# The elastic constant C12 across crystals that contain aluminium and how to hit a target

To find which of 12 crystals that contain aluminium has an elastic constant C12 of 131.14 GPa within 4.00 GPa, we run SevenNet-0 calculations in SevenNet, one candidate at a time. From earlier calculations, we have the following values of volume per atom for the candidates.

```
candidate,volume per atom (Å³)
AlInSe3 (R-3),23.9
Al6NiCuPt2 (P3m1),15.4
AlCo2Mo (P4/mmm),12.3
AlInO3 (R32),10.9
Al4SbAsP2 (P-42m),23.3
Zn2AlIn3O8 (R-3m),12.4
SmMn2AlAs (I4mm),17.1
LuAl2BiO6 (P4/mmm),10.4
Al2CoRh (Heusler),12.7
AlPd (R-3m),15.3
Al2PdRu (P4/mmm),14.0
Sc2AlRuO6 (R3),10.8
```

Earlier results for crystals that contain aluminium show that those with a larger volume per atom mostly have a lower elastic constant C12, which helps guide the choice here.

Starting with Al2CoRh, the calculation gives 177.14 GPa. Too high, so a larger volume per atom is called for. The next choice is SmMn2AlAs, at 17.1 Å³, and it yields 83.51 GPa. A straight line through the last two results puts the target at a volume per atom of about 14.9 Å³. Of the remaining candidates, AlPd (15.3 Å³) comes closest, and it gives 132.40 GPa. That settles it: this is the crystal the search set out to find.